**The minimum direct gap of films that contain selenium and selection of a candidate with the target value**

The aim was to find which of 14 films that contain selenium has a minimum direct gap of 1.704 eV to within 0.070 eV. Candidates were calculated one after another with SIESTA at the LDA level.

Values of the mean nearest-neighbour distance are available from earlier calculations for all candidates and are collected in the following table.

| candidate | crystal structure | film | mean nearest-neighbour distance (Å) |
|---|---|---|---|
| Pb2SeS(100) | P4/nmm | 6.4 Å | 2.718 |
| Y3P3Se2O10(100) | – | 10 Å, Se at the surface | 1.740 |
| SrSe(110) | rock salt | 6.6 Å | 3.027 |
| SnPb2TeSe2(110) | I4/mmm | 9.2 Å | 2.981 |
| MgPbTeSe(11-20) | R3m | 6.4 Å | 2.744 |
| Bi2SeO2(101) | I4/mmm | 7.5 Å | 2.342 |
| SnPbTeSe(100) | P4/nmm | 4.4 Å | 2.884 |
| ZnHg2Te2Se(100) | Imm2 | 4.4 Å | 2.587 |
| MgZnSeS(11-20) | P3m1 | 12.1 Å | 2.371 |
| CdSe(110) | zinc blende | 6.5 Å | 2.591 |
| GeSnTeSe(11-20) | R3m | 4.2 Å | 2.679 |
| GeSnSe2(110) | Cmc2_1 | 4.2 Å | 2.639 |
| InCuSe2(110) | I-42d | 4.1 Å | 2.431 |
| CdHgSeS(11-20) | P3m1 | 4.2 Å | 2.476 |

Among films that contain selenium, a larger mean nearest-neighbour distance has been found in earlier results to go mostly with a smaller minimum direct gap, and the selection was guided accordingly.

1. A value of 0.932 eV was obtained for the first candidate, Pb2SeS(100).
2. A crystal with a smaller mean nearest-neighbour distance was required, since the result was too low. For Bi2SeO2(101), with 2.342 Å, the calculation yielded 1.693 eV.

Agreement within the tolerance was thereby obtained, and the search among the crystals was ended after two runs.